Which biaxial strain in the (001) plane brings HfO2 (P2_1/c) to the wanted minimum direct gap?

The task is to find the biaxial strain in the (001) plane that brings the minimum direct gap of HfO2 (P2_1/c) to 4.223 eV, within 0.010 eV. Calculations with PBE in VASP answer it. We restrict the search to -2, -1, 0, +1 and +2 %, since the setup allows runs at these settings only.

At 0 %, the first calculation yields 4.102 eV. This is too low, and one run does not show which way to go, so we make a second run at +1 %. It gives 4.057 eV.

A linear estimate from the last two runs puts the target near −2.7 %. We run the nearest available setting, −2 %, and get 4.230 eV. This falls within the tolerance, which completes the search in three runs.